This part of the work searches over pressure for LiTa2AgS6 (Cmmm) until its lattice parameter a matches 8.8263 Å to within 0.0100 Å, using PBEsol calculations in VASP 6.6.1. The available settings are 0, 1.5, 3, 4.5 and 6 GPa, and nothing in between can be run.

We started at 0 GPa and got 9.0541 Å. Our current value is too high, and pressure usually shortens the lattice parameters. That tells us which side to search, so the next setting was 1.5 GPa, giving 8.9915 Å. A linear estimate from the last two runs points to about 5.5 GPa. The nearest available setting is 6 GPa, and it gives 8.8280 Å. We are now within the tolerance of the target, so no further runs are needed. In total the search took three runs.

For reference, the full set of runs follows in the order they were carried out.

```
pressure (GPa)   a (Å)
0               9.0541
1.5             8.9915
6               8.8280
```